We seek the biaxial strain in the (0001) plane at which TaNbCN (P3m1) has a volume per atom of 10.97 Å³, to within 0.01 Å³. The volume per atom is calculated with PET-OMat-S using UPET 0.3.1. Consider only -0.5, 0, +0.5 and +1 %, since runs at any other setting are not possible here.

Start with 0 %. The result is 11.04 Å³.

The value so far is too high. Since stretching a crystal usually gives it more volume, the next setting is -0.5 %. It gives 10.97 Å³.

The tolerance is satisfied, and the search is complete.